Searching crystals that contain sulfur for a target minimum direct gap

We look among 13 crystals that contain sulfur for a minimum direct gap of 1.29 eV, within 0.08 eV. The minimum direct gap is computed for a single candidate at a time, using PBEsol in GPAW 26.7.0. A separate method, r2SCAN, was used earlier to relax the crystal structures. Here are the candidates with their mean atomic mass, which is already known.

```
candidate          mean atomic mass (u)
HfSnS3O (Cm)                      68.23
ZnHgS2 (Cm)                       82.52
AlCuSeS (P-4)                     50.39
Pb2TeS (Cm)                      143.51
LiScS2 (P3m1)                     29.00
ScTlAg2S4 (I-4)                   74.16
AlTlAg2S4 (I-4)                   71.92
ScCuSeS (Pmm2)                    54.88
MgCd3S4 (I-42m)                   61.22
Ag3AsS3 (R3c)                     70.67
Zn3BeS4 (P3m1)                    41.67
Cu2SiS3 (Cmc2_1)                  41.89
Be3CdTe2S2 (Cmm2)                 57.35
```

Among crystals that contain sulfur, a higher mean atomic mass mostly goes with a smaller minimum direct gap, according to earlier results. The search uses this to pick the next candidate.

We start with Zn3BeS4. The result is 2.48 eV.

To bring the value down, we need a higher mean atomic mass. ZnHgS2 has 82.52 u and gives 0.44 eV.

Draw a straight line through the last two points. It reaches the target at a mean atomic mass of roughly 65.50 u. HfSnS3O, at 68.23 u, is the closest match left. It gives 0.29 eV.

HfSnS3O breaks the rule of thumb. Its result is further from the target. Other things besides the mean atomic mass matter. The search continues. To bring the value up, we need a lower mean atomic mass. Cu2SiS3 has 41.89 u and gives 1.38 eV.

A linear estimate points to a mean atomic mass near 44.06 u. The nearest remaining candidate is AlCuSeS, with 50.39 u. Its result is 1.29 eV.

So the search has found its crystal. It took five runs.